The density of Sr2HfRuO6 (C2/m) as a function of the biaxial strain in the (100) plane

For Sr2HfRuO6 (C2/m), the goal is a density of 6.743 g/cm³ within 0.020 g/cm³, and PBE calculations in Quantum ESPRESSO 7.5 are used to find the biaxial strain in the (100) plane that achieves it. Only the settings -2, -1, 0, +1 and +2 % were available for the calculations, and any answer must be drawn from them.

The search opens with a run at +1 %, which gives 6.856 g/cm³. The value so far was too high. Because stretching a crystal usually lowers its density, the next run used +2 %, which gave 6.755 g/cm³. The result falls within the tolerance, which ends the search after two runs.